I sought the biaxial strain in the (010) plane at which the maximum zone-centre phonon frequency without LO shift of CsHClF (Ima2) reaches 2343 cm⁻¹ within 1 cm⁻¹, using PBEsol calculations in VASP 6.6.1. Calculations can be carried out only at the following settings: -1.5, -1, -0.5 and 0 %.

The first run, at 0 %, gave 2365 cm⁻¹. Starting from an extreme setting gave a value that was too high. With every remaining setting on one side, -1 % was tried next, and the result was 2349 cm⁻¹. A linear estimate from the last two runs places the target near -1.38 %. I therefore ran at -1.5 %, the closest setting available, and obtained 2343 cm⁻¹. With this value inside the tolerance, I stopped the search after three runs in total.